Adjusting share of Cl replaced by Br to reach a target formation energy in K2WCl6 (Fm-3m)

The task is to find the share of Cl replaced by Br that brings the formation energy of K2WCl6 (Fm-3m) to -1.23 eV/atom within 0.01 eV/atom. To this end, calculations were performed with PBE in CP2K. Only the settings 0, 33.3, 50, 83.3 and 100 % are open to calculation in the present work.

The initial run was made at 83.3 % and produced -1.14 eV/atom. To determine the direction of change, given that the value is too high, a second run was made at 33.3 %. It produced -1.28 eV/atom. A linear estimate from the last two results places the target at about 51 %. The run was made at 50 %, the closest setting available, and yielded -1.23 eV/atom. The search is therefore complete, having required three runs in total.